At which biaxial strain in the (001) plane does the volume per atom of Cu3Ag3SnSb (Pmm2) reach 16.28 Å³, to within 0.01 Å³? Calculations with PET-OMAD-S in UPET answer the question. The available runs cover -1, 0, +1 and +2 % and nothing in between.

The first run, at +2 %, gives 16.57 Å³. So far the result is too high, and stretching a crystal usually gives it more volume. That points the search toward +1 %, where the value becomes 16.49 Å³.

A straight line through the last two runs reaches the target at about -1.6 %. The nearest available setting is -1 %, which gives 16.28 Å³. With the target reached within the tolerance, no further runs are needed. In total the search took three runs.